**Finding a wanted effective electron mass among crystals of four elements**

The search covers 12 crystals of four elements, with the goal of an effective electron mass of 0.46 mₑ to within 0.03 mₑ. Candidates are calculated one by one with r2SCAN as implemented in GPAW. All structures had first been relaxed using PBEsol, and these calculations start from the relaxed geometries. Earlier calculations give the band gap of each candidate, as listed in the following table.

```json
[
  {"candidate": "YAl2InO6 (P-3m1)", "band gap (eV)": 3.326},
  {"candidate": "RbBa2PCl2 (P-6m2)", "band gap (eV)": 1.580},
  {"candidate": "Al3InSb3As (R3m)", "band gap (eV)": 0.886},
  {"candidate": "TiSnPb2O6 (R3m)", "band gap (eV)": 2.971},
  {"candidate": "SrLi4Se2Br2 (P4/mmm)", "band gap (eV)": 3.100},
  {"candidate": "ScAl2InN4 (P3m1)", "band gap (eV)": 2.129},
  {"candidate": "HfTiPb2O6 (R3m)", "band gap (eV)": 2.914},
  {"candidate": "Al2GaBN4 (Pm)", "band gap (eV)": 4.321},
  {"candidate": "AlBAsN (P3m1)", "band gap (eV)": 0.795},
  {"candidate": "AlGa5As4P2 (P1)", "band gap (eV)": 1.581},
  {"candidate": "Cs2Ca2BrCl5 (Cmmm)", "band gap (eV)": 5.804},
  {"candidate": "ScIn3Cu4O8 (P2/m)", "band gap (eV)": 0.947}
]
```

Among crystals of four elements, a larger band gap has mostly gone with a larger effective electron mass in earlier results, and the search makes use of this.

1. The first candidate is Al3InSb3As, whose effective electron mass comes out as 0.16 mₑ.
2. The value falls short of the target. The next choice is ScAl2InN4, which has a larger band gap of 2.129 eV, and the calculation gives 0.31 mₑ.
3. From the last two results, a linear estimate puts the target at a band gap of about 3.372 eV. The best match among the remaining candidates is YAl2InO6, with 3.326 eV. It gives 0.44 mₑ.

This is close enough to the target of 0.46 mₑ, and the search among the crystals ends here.